Problem: from 11 crystals of four elements, find a crystal with a shear modulus of 33 GPa (tolerance 4 GPa). The shear modulus is computed with SevenNet-l3i5 in SevenNet for one candidate at a time. Values of volume per atom, known from earlier calculations, are as follows for each candidate.

| candidate | structure | volume per atom (Å³) |
|---|---|---|
| TiCoAuMo | P4mm | 15.05 |
| Ba2HfTiO6 | Fm-3m | 13.96 |
| HfTi2SiO8 | Pmmm | 10.67 |
| Zn3CdSO3 | Pm | 15.54 |
| HfSiGe2O8 | P2 | 9.73 |
| PdPt3Si2Ge2 | Pm | 16.17 |
| HfWMo2N4 | P2/m | 10.54 |
| Zn2Pb2Se3S | Pm | 27.34 |
| TiTa2V5C4 | P3m1 | 12.08 |
| Mn2AgPdAs2 | P-4m2 | 16.64 |
| Mg2ZnSiO5 | Cmme | 10.84 |

For crystals of four elements, earlier results suggest that a larger volume per atom usually comes with a lower shear modulus, so the choice follows that trend. The first candidate is HfSiGe2O8. Its shear modulus comes out as 88 GPa. This is too high, so a crystal with a larger volume per atom is taken next: Mn2AgPdAs2, with 16.64 Å³. It gives 12 GPa. The last two points, taken on a straight line, give about 14.73 Å³ as the volume per atom for the target. The nearest remaining crystal is TiCoAuMo, at 15.05 Å³, and it yields 35 GPa. Its result lies within the tolerance, so this is the crystal that was looked for.